Among 12 crystals of four elements, I looked for one with a formation energy of -0.55 eV/atom, within 0.09 eV/atom, calculating one at a time with PBE in VASP 6.6.1.

For each candidate, the mean nearest-neighbour distance is known from previous calculations:

| candidate | mean nearest-neighbour distance (Å) |
|---|---|
| Zr2HfGeO8 (Cm) | 2.00 |
| Ba2VAlSe6 (P4/mmm) | 2.71 |
| HfNbSiC (R3m) | 2.35 |
| TiSi2Ge4Sn (P-42m) | 2.47 |
| Na2Sb2SeS3 (Imm2) | 2.76 |
| KV2SbO8 (R-3) | 1.85 |
| Rb2Ge2H5Br (P4/mmm) | 2.35 |
| TiCrCN (Cm) | 2.08 |
| MgHgW2O8 (P2) | 1.91 |
| Li2Al3AuO6 (C2/m) | 1.90 |
| Cs6CdNiO2 (P-6m2) | 3.12 |
| HfTaVC3 (P3m1) | 2.19 |

To choose, I relied on what earlier results show for crystals of four elements: where the mean nearest-neighbour distance is larger, the formation energy is mostly higher too. Zr2HfGeO8 came first and gave -2.97 eV/atom. That is too low, so the next candidate needed a larger mean nearest-neighbour distance: Cs6CdNiO2, with 3.12 Å. It gave -0.37 eV/atom. The value was above the target. Going to a smaller mean nearest-neighbour distance meant Na2Sb2SeS3, at 2.76 Å, which gave -0.62 eV/atom. This one fits, and the search ended after three runs.